The task is to find the strain along [0001] under uniaxial stress at which the mean nearest-neighbour distance of MoN (NiAs type) reaches 2.162 Å, within 0.001 Å. We answer this with PBE calculations in GPAW. The available settings are -2.4, -1.2, 0, +1.2 and +2.4 %. Nothing in between can be computed.

The first setting is 0 %, which gives 2.176 Å. It helps to remember that stretching a crystal usually moves its atoms apart. Our value is too high, so −1.2 % is the next setting on the right side, and it gives 2.169 Å.

The linear estimate from the last two runs is about −2.4 %. At −2.4 %, the nearest available setting, we get 2.162 Å. That is close enough to 2.162 Å, and the search ends after three runs.